Crystals of space group C2/m: search for a given effective electron mass

To find which of 13 crystals of space group C2/m reaches an effective electron mass of 0.230 mₑ within 0.020 mₑ, we ran LDA calculations in Quantum ESPRESSO, one candidate at a time. Earlier calculations had given the band gap for every candidate, as shown in the following table.

```
candidate   band gap (eV)
ScInCu2O4           1.239
In2Cu3RhO6          0.863
BaMg2SbAs           0.773
Sc3Ga2N5            1.024
La2AlGaS6           0.592
ZrHf3O8             3.773
MgSiO3              4.712
Al2GaCu3O6          1.839
AlGa2Cu3O6          1.501
Li2TaNbO6           3.655
Sc3GaIn2N6          0.445
La2AlGaO6           3.886
YScInN3             0.907
```

Among crystals of space group C2/m, a larger band gap had mostly gone with a larger effective electron mass in earlier results, and we chose candidates accordingly.

1. The search began with Al2GaCu3O6. Its effective electron mass was 0.657 mₑ.
2. This was too high, so a crystal with a smaller band gap came next: Sc3GaIn2N6, whose band gap is 0.445 eV. It gave 0.235 mₑ.

The result was within the tolerance, and the search ended with this crystal.